This search looks for the share of As replaced by P that brings the lattice parameter b of GaAlAs2 (Pmc2_1) to 6.8046 Å (tolerance 0.0100 Å). Calculations use LDA in GPAW 26.7.0. The available settings are limited to 0, 25, 50, 75 and 100 %, and the answer must be sought among these.

We started at 0 % and got 6.8717 Å.

Since the first run already used an extreme setting and its value was too high, the search can only move one way. 25 % is next and gives 6.8101 Å.

That matches 6.8046 Å within the tolerance. Search finished.